## Biaxial strain in the (0001) plane required for a target effective hole mass of ZrSiC2 (P3m1)

Calculations with PBEsol in the unnamed plane-wave code determine the biaxial strain in the (0001) plane at which the effective hole mass of ZrSiC2 (P3m1) comes to 1.14 mₑ, within 0.01 mₑ. The accessible settings are limited to -1.6, -0.8, 0, +0.8 and +1.6 %.

First run: 0 %, with 1.01 mₑ.

The value is too low. With only one run, the direction is unknown, so -0.8 % is tried next and gives 0.97 mₑ.

Wrong direction. The next run, on the other side at +0.8 %, gives 1.07 mₑ.

A linear estimate from the last two runs puts the target near +1.92 %. The closest setting available is +1.6 %, which gives 1.14 mₑ.

The result is within the tolerance, so the search stops here, after four runs.

The runs above are tabulated in the order made.

| strain (%) | hole mass (mₑ) |
|---|---|
| 0 | 1.01 |
| -0.8 | 0.97 |
| 0.8 | 1.07 |
| 1.6 | 1.14 |